# Finding the biaxial strain in its plane at which NbWS4 (single layer) reaches a chosen work function

This part asks at which biaxial strain in its plane the work function of NbWS4 (single layer) comes to 5.911 eV, with a tolerance of 0.005 eV. To answer this, calculations were run with PBE in VASP. No settings other than 0, +1, +2 and +4 % can be used in the calculations.

The first run, at 0 %, gives 5.892 eV. Since the first result was too low and it came from the setting at the very end of the range, the search had to move in the only direction left. This led to +2 %, which gave 5.936 eV. Following a straight line through the last two points, the target should be reached at about +0.9 %. At +1 %, the closest setting available, the result is 5.913 eV. This meets the target of 5.911 eV within the tolerance, and the search ends.